### Selection among crystals of space group P4/mmm by maximum zone-centre phonon frequency without LO shift

Which of 16 crystals of space group P4/mmm has a maximum zone-centre phonon frequency without LO shift of 428.9 cm⁻¹, within 20.0 cm⁻¹? The maximum zone-centre phonon frequency without LO shift is calculated with r2SCAN in VASP 6.6.1, one candidate at a time. The volume per atom of each candidate is known from earlier calculations and is listed below.

| candidate | volume per atom (Å³) |
|---|---|
| Ba2SeS | 35.4 |
| InP2BrO4 | 13.1 |
| Mg2SeS | 19.0 |
| NiCu | 10.9 |
| YScN2 | 13.2 |
| TiAlPt2 | 14.8 |
| NiAu2Sn | 16.8 |
| MgNbC2 | 11.3 |
| Ga2PN | 13.3 |
| TiIn | 19.0 |
| InCuPt2 | 15.5 |
| CoIrSi4 | 13.8 |
| HfMoN2 | 10.8 |
| V2CN | 8.8 |
| TiTaCN | 10.4 |
| Ga2TeS | 21.7 |

For crystals of space group P4/mmm, earlier results suggest that a larger volume per atom usually comes with a lower maximum zone-centre phonon frequency without LO shift, so the choice follows that trend.

For Ga2TeS, chosen first, the result is 192.7 cm⁻¹. This is too low, so a crystal with a smaller volume per atom is taken next: InP2BrO4, with 13.1 Å³. It gives 603.8 cm⁻¹. From a linear estimate, the target corresponds to a volume per atom of roughly 16.8 Å³. We therefore calculate NiAu2Sn, whose volume per atom of 16.8 Å³ is nearest to this, and obtain 154.7 cm⁻¹. Linear estimate from the last two results: the target should lie at a volume per atom near 14.5 Å³. The closest remaining candidate is TiAlPt2, with 14.8 Å³. Its result is 337.0 cm⁻¹. The last two points, taken on a straight line, give about 13.8 Å³ as the volume per atom for the target. The nearest remaining crystal is CoIrSi4, at 13.8 Å³, and it yields 422.3 cm⁻¹. With a result this close to 428.9 cm⁻¹, this crystal is the one looked for, and the search is complete.